Target: a density of 3.445 g/cm³ for BN (wurtzite), within 0.007 g/cm³. Variable: strain along [0001] under uniaxial stress. Method: PBEsol in Quantum ESPRESSO. Runs are available only at 0, +1.2, +2.4 and +3.6 %.

Run 1 at 0 % yields 3.502 g/cm³.

The value is too high. Since stretching a crystal usually lowers its density, the next setting is +2.4 %, which gives 3.428 g/cm³.

The results at 0 % and +2.4 % enclose the target, so +1.2 %, which lies between them, is tried next. Result: 3.465 g/cm³.

Result: no suitable setting. The target, 3.445 g/cm³, is bracketed by +1.2 % and +2.4 %, which are adjacent among the available settings. Neither is within tolerance. The nearest value, 3.428 g/cm³, comes from +2.4 %. Interpolating linearly gives about +1.8 %.